Here we look for a crystal with a change in volume per atom of 2.6 %, within 0.2 %, among 14 point defects in crystals that contain cadmium. One candidate at a time is calculated with LDA using SIESTA. Here is the distance to the site's neighbours of every candidate, taken from earlier calculations:

```
candidate	crystal structure	defect	mean distance to neighbours (Å)
CdHgTeS	R3m	Al-doped, cell of 28 atoms	2.524
Cd2SeS	P3m1	6.25% Ga	2.457
CdS	rock salt	12.5% Sb	2.731
Mg2ZnCdO4	P3m1	25% Cl	2.578
CdAs2	I4_122	Zn-doped, cell of 24 atoms	2.537
Mg3ZnCd2Se6	Cm	5.56% P	2.469
ZnIn4CdO8	F-43m	12.5% N	2.147
Ca2Cd6SiGe	P4mm	16.7% In	2.917
Cd5Se2S3	R3m	11.1% Cl	2.731
Cd3TeSeS	P3m1	Sb-doped, −1.5% biaxial strain in the (0001) plane, cell of 24 atoms	2.709
ZnCd3Se4	P-43m	Al-doped, cell of 32 atoms	2.428
ZnCdTe2	P-4m2	12.5% Bi	3.024
CdSnP2	I-42d	Ge-doped, cell of 40 atoms	2.355
CdP2	Pna2_1	Zn-doped, cell of 24 atoms	2.399
```

Since earlier results for point defects in crystals that contain cadmium show that a larger distance to the site's neighbours mostly comes with a larger change in volume per atom, the distance to the site's neighbours gives us a hint about where to look. We begin with Ge-doped CdSnP2. Its calculated change in volume per atom is −1.2 %. That falls short, so the next candidate is Al-doped CdHgTeS, with a larger distance to the site's neighbours of 2.524 Å. Its result is −0.6 %. Because the result is too low, we choose Sb-doped Cd3TeSeS, whose distance to the site's neighbours of 2.709 Å is larger. Its result is 0.5 %. This is too low, so a crystal with a larger distance to the site's neighbours is taken next: CdS with 12.5% Sb, with 2.731 Å. It gives 2.7 %. This crystal matches the target, which ends the search after four runs.